Among 9 crystals of space group I-4m2 that contain nitrogen, a crystal with a formation energy of −0.34 eV/atom, within 0.03 eV/atom, was sought. Candidates were calculated one after another using LDA in SIESTA.

Values of mean nearest-neighbour distance for each candidate, taken from earlier calculations, were as follows.

| candidate | mean nearest-neighbour distance (Å) |
|---|---|
| Au4NCl | 2.17 |
| AlGa2As2N | 2.24 |
| Ti2V2CN | 1.97 |
| Ti2Ru2CN | 2.02 |
| YSc2InN4 | 2.22 |
| Ga3SbN2 | 2.12 |
| Ti2W2CN | 2.02 |
| Ti2Mo2CN | 2.01 |
| Ga3As2N | 2.23 |

In earlier results for crystals of space group I-4m2 that contain nitrogen, a higher formation energy was mostly found where the mean nearest-neighbour distance was larger. This trend guided the search. The first candidate was Ti2W2CN, with a formation energy of −0.77 eV/atom. To bring the value up toward the target, Ga3SbN2 was taken next for its larger mean nearest-neighbour distance of 2.12 Å. The result was −0.34 eV/atom. The tolerance was met with this crystal, and the search ended.